The task is to identify, from 10 crystals of space group Cmm2 that contain oxygen, a crystal whose longitudinal speed of sound equals 7.8 km/s within 0.1 km/s. I proceed candidate by candidate, calculating the longitudinal speed of sound with PBEsol in VASP.

I begin with the volume per atom of the candidates, known from earlier calculations and given in the table below.

```
candidate   volume per atom (Å³)
HfSiGeSnO8                  10.4
Zr2GeSnO8                   11.8
HfSiSn2O8                   11.1
HfGe2SnO8                   10.8
SiGePb2O8                   11.2
TaNbW2O8                    11.4
Hf2GeSnO8                   11.6
SiGeSn2O8                   10.3
Hf2SiGeO8                   10.4
Si2GeSnO8                    9.3
```

To choose among the candidates, I rely on a trend seen in earlier results for crystals of space group Cmm2 that contain oxygen: where the volume per atom is larger, the longitudinal speed of sound is mostly lower.

1. The search starts with TaNbW2O8. Its longitudinal speed of sound is 6.8 km/s.
2. Since the value falls short of the target, the next candidate should have a smaller volume per atom. I chose HfSiGeSnO8 (10.4 Å³) and obtained 7.5 km/s.
3. As the value is too low, I went on to SiGeSn2O8, whose volume per atom of 10.3 Å³ is smaller. The calculation gives 7.7 km/s.

This is the crystal I was looking for, so the search ends here, after three runs.